This search covers 13 films that contain gallium. The target is an ionisation energy of 4.58 eV, within 0.06 eV. PBE calculations in CP2K 2026.2 are run for one candidate at a time.

Earlier calculations give the band gap for every candidate. The following table lists them.

```
candidate         crystal structure                    film  band gap (eV)
Sc2GaN3(010)                   Immm                   4.5 Å           1.37
ScAlGaN3(010)                  Imm2                   8.8 Å           1.96
GaBiO3(001)                    C2/m                   6.9 Å           2.25
Ga2AsP(11-20)                   R3m                   4.0 Å           1.77
Al2GaSbAs2(010)                  Cm                   8.4 Å           1.04
Ga5AsP4(11-20)                  R3m                   5.9 Å           0.49
MgScGaO4(11-20)                 R3m                   6.7 Å           3.09
AlGa2AsPN(010)                    –  7 Å, As at the surface           1.74
Ga2O3(0001)                    R-3c                   9.0 Å           2.53
GaInSbAs(11-20)                 R3m                   6.6 Å           0.35
Al3Ga2Sb5(11-20)                R3m                   4.4 Å           1.28
InGaZnO4(11-20)                 R3m                   8.4 Å           1.30
LiGaTe2(11-20)                  R3m                  19.8 Å           0.16
```

The choice of candidates follows a trend seen in earlier results for films that contain gallium. In these, a larger band gap usually comes with a higher ionisation energy.

We start with AlGa2AsPN(010). The calculation gives 5.43 eV. The target is lower than this result. A candidate with a smaller band gap is therefore chosen. Al2GaSbAs2(010), at 1.04 eV, gives 5.12 eV. Too high, so we move to a smaller band gap. The candidate is Ga5AsP4(11-20), at 0.49 eV. The calculation yields 5.30 eV. For Ga5AsP4(11-20), the result went the wrong way. The band gap alone does not determine the outcome. We are too high. A crystal with a smaller band gap should help. LiGaTe2(11-20) has 0.16 eV and gives 4.57 eV. This matches the target of 4.58 eV within the tolerance. It is the crystal that was sought.